For La2Mn3Ir3Ge4 (P2/m), the biaxial strain in the (001) plane is adjusted until the net spin moment per atom comes to 0.638 μB, within 0.006 μB. The net spin moment per atom is calculated with r2SCAN in the unnamed code. The structures used here come from an earlier relaxation with PBEsol. Runs are available only at -1.5, -0.75, 0, +0.75 and +1.5 %.

The first run, at 0 %, gives 0.681 μB. The value exceeds the target. With only one run the direction is unclear. At +0.75 %, the second run gives 0.719 μB. A straight line through the last two runs reaches the target at about −0.85 %. The nearest available setting is −0.75 %. It gives 0.655 μB. From a straight line through the last two runs, the target lies at about −1.15 %. At −1.5 %, the nearest setting, the result is 0.638 μB. No further runs are needed. The tolerance is met.